This entry seeks, among 9 films with (010) faces, one with an ionisation energy of 5.494 eV, within 0.030 eV. The ionisation energy is calculated for one candidate at a time with PBE in VASP.

Below, the band gap of each candidate is given as found in earlier calculations.

| candidate | crystal structure | film | band gap (eV) |
|---|---|---|---|
| LiPbIO(010) | C2/m | 8.1 Å | 2.7 |
| ZrTiO4(010) | P2_12_12 | 5.1 Å | 2.9 |
| CsPbBr3(010) | Pnma | 9.3 Å | 3.3 |
| Bi2Sb2Te5Se(010) | Cm | 4.3 Å | 1.5 |
| Li4SiGeS6(010) | Cm | 11.8 Å | 2.4 |
| Ga3In2P5(010) | Cm | 4.0 Å | 1.9 |
| In2Te2S(010) | Cm | 4.3 Å | 1.6 |
| Al5GaAs4P2(010) | Cm | 6.0 Å | 0.4 |
| GaInN2(010) | Cm | 6.8 Å | 0.8 |

Within films with (010) faces, earlier results link a larger band gap to a higher ionisation energy in most cases, which guides the choice of candidates. For CsPbBr3(010), the first candidate, the calculation gives 5.998 eV. Too high a value calls for a smaller band gap. The candidate Li4SiGeS6(010), with 2.4 eV, is calculated next and gives 5.971 eV. Since the result exceeds the target, Bi2Sb2Te5Se(010) follows, its band gap being smaller at 1.5 eV. The result is 5.006 eV. The last two points, taken on a straight line, suggest a band gap of about 2.0 eV. The best remaining match is Ga3In2P5(010), with 1.9 eV, and its result is 5.502 eV. This is the crystal the search was looking for, found after four runs.